# The biaxial strain in the (001) plane at which Si4GeSn2C (Cm) reaches a target volume per atom

At which biaxial strain in the (001) plane does the volume per atom of Si4GeSn2C (Cm) come to 20.942 Å³, within 0.040 Å³? Calculations with r2SCAN in VASP are used to answer this. Calculations are available only at the following settings: -0.75, 0, +0.75 and +1.5 %.

A first calculation at 0 % gives 20.833 Å³. The next run uses +1.5 % and gives 21.241 Å³. This choice follows from the value so far being too low, since stretching a crystal usually gives it more volume. The last two runs, joined by a straight line, point to about +0.40 %. The nearest setting that can be used is +0.75 %, giving 21.036 Å³. Between the adjacent settings 0 % and +0.75 % the result passes through the target of 20.942 Å³, but neither value is within the tolerance, so no setting is found. Of the two, +0.75 % comes closest, at 21.036 Å³. By linear interpolation the target corresponds to approximately +0.40 %.

Below, the runs set out above are listed in full, in the order in which they were made.

| strain (%) | volume per atom (Å³) |
|---|---|
| 0 | 20.833 |
| 1.5 | 21.241 |
| 0.75 | 21.036 |